We search among 12 crystals that contain indium for one with an effective electron mass of 0.328 mₑ. A difference of 0.010 mₑ is allowed. Each candidate is calculated in turn with LDA in GPAW 26.7.0.

The band gap of every candidate is known from earlier calculations. Here they are.

```
candidate           band gap (eV)
YInAg2Te4 (P222_1)            0.7
InAlN2 (P3m1)                 1.1
GaInSe3 (Cm)                  0.3
GaInSeS (P6_3mc)              0.8
Al3InO6 (R3)                  3.9
AlInP2 (P-4m2)                1.4
Sc2AlIn3N6 (C2/m)             2.2
Rb2AlInSe4 (I-42m)            2.1
In2SiGeO7 (Cm)                2.6
AlInP2 (R3m)                  1.2
ScInCu2O4 (C2/m)              1.3
ScInN2 (P3m1)                 1.6
```

Earlier results for crystals that contain indium show a pattern. Those with a larger band gap mostly have a larger effective electron mass. We use this to choose the next candidate. We begin with AlInP2 (P-4m2) and obtain 0.339 mₑ. This lies above the target. So we move to a smaller band gap. ScInCu2O4 has 1.3 eV and gives 0.503 mₑ. The rule of thumb did not work for ScInCu2O4. Its result lies further from the target. The band gap is only part of the story. We go on. Because the last result is too high, GaInSe3 is chosen next for its smaller band gap, 0.3 eV. It yields 0.181 mₑ. A linear estimate through the two most recent results gives a band gap of about 0.8 eV. Of the candidates still available, GaInSeS lies nearest at 0.8 eV, and its result is 0.113 mₑ. The result for GaInSeS moved away from the target, against the rule of thumb. So the band gap is not all that counts. We continue the search. As the result is too low, the search moves to a larger band gap and takes AlInP2 (R3m) (1.2 eV), which comes out at 0.324 mₑ. This is the crystal we want. It took five runs to find it.